Search among 9 crystals of the CsCl type for a density of 13.5 g/cm³, within 0.3 g/cm³. Each candidate is calculated separately with SevenNet-0, using SevenNet 0.13.0. The mean atomic mass is already known for each candidate and is listed below.

```
candidate  mean atomic mass (u)
InNi                      86.76
AlNi                      42.84
ScRu                      73.01
HfIr                     185.36
BaCa                      88.70
NbRu                      96.99
HfPd                     142.46
PbBi                     208.09
GaNi                      64.21
```

For crystals of the CsCl type, earlier results indicate that the density is mostly higher where the mean atomic mass is higher. The choice of candidates follows this trend. The search begins with ScRu, which gives 7.3 g/cm³. The value is below the target. The next candidate, HfPd, has a higher mean atomic mass of 142.46 u and yields 12.8 g/cm³. To raise the result, HfIr is taken next, with a higher mean atomic mass of 185.36 u. It gives 17.4 g/cm³. After three runs, the search stops here. The rule and the results so far place the mean atomic mass of the wanted crystal between 142.46 u and 185.36 u. No untried candidate has a mean atomic mass in that range. The closest value came from HfPd, with 12.8 g/cm³.